Screening crystals with the zinc-blende structure by transverse speed of sound

Goal of this workflow: among 12 crystals with the zinc-blende structure, find one whose transverse speed of sound is within 0.08 km/s of 1.97 km/s. The candidates are calculated one at a time in SIESTA 5.4.2 at the RPBE level.

Earlier calculations give the mean nearest-neighbour distance of all candidates, collected in the following table.

\begin{tabular}{lr}
\hline
candidate & mean nearest-neighbour distance (Å) \\
\hline
SiC & 1.91 \\
MgTe & 2.86 \\
ZnTe & 2.71 \\
SnC & 2.23 \\
TiC & 2.06 \\
ZrC & 2.22 \\
HfN & 2.14 \\
WC & 2.04 \\
CdS & 2.61 \\
HgTe & 2.88 \\
CdTe & 2.93 \\
CdSe & 2.71 \\
\hline
\end{tabular}

The search draws on a trend seen in earlier results for crystals with the zinc-blende structure: a larger mean nearest-neighbour distance mostly comes with a lower transverse speed of sound.

We start with SiC, which gives 7.81 km/s.

Too high, so we pick a candidate with a larger mean nearest-neighbour distance. CdTe has 2.93 Å and gives 1.45 km/s.

A linear estimate from the last two results points to a mean nearest-neighbour distance of roughly 2.85 Å. We take MgTe, at 2.86 Å the nearest one left, and obtain 1.98 km/s.

Since the value is within the tolerance, this is the crystal the search was meant to find.